**Screening crystals of the NiAs type for a target Fermi velocity**

Here we look for a crystal among 9 crystals of the NiAs type with a Fermi velocity of 3.535 ×10⁵ m/s, within 0.200 ×10⁵ m/s, calculating the Fermi velocity with optB88-vdW in VASP candidate by candidate.

For each candidate, the mean nearest-neighbour distance is known from earlier calculations:

| candidate | mean nearest-neighbour distance (Å) |
|---|---|
| InAs | 2.90 |
| MnAs | 2.51 |
| NiS | 2.38 |
| PdSb | 2.79 |
| NiSb | 2.62 |
| PtSb | 2.80 |
| SiGe | 2.65 |
| NiTe | 2.67 |
| PtSn | 2.77 |

For crystals of the NiAs type, earlier results point to a simple pattern: the mean nearest-neighbour distance and the Fermi velocity tend to rise together. A larger mean nearest-neighbour distance mostly means a higher Fermi velocity, and the choice follows from that.

Starting with NiTe, the calculation gives 4.733 ×10⁵ m/s.

Since the result is above the target, a crystal with a smaller mean nearest-neighbour distance comes next. NiSb, at 2.62 Å, gives 6.288 ×10⁵ m/s.

NiSb breaks the rule of thumb, moving away from the target. So the mean nearest-neighbour distance is only a rough guide, and the search goes on from here. Since the result is above the target, a crystal with a smaller mean nearest-neighbour distance comes next. MnAs, at 2.51 Å, gives 3.508 ×10⁵ m/s.

So this is the crystal in question, and the search stops after three runs.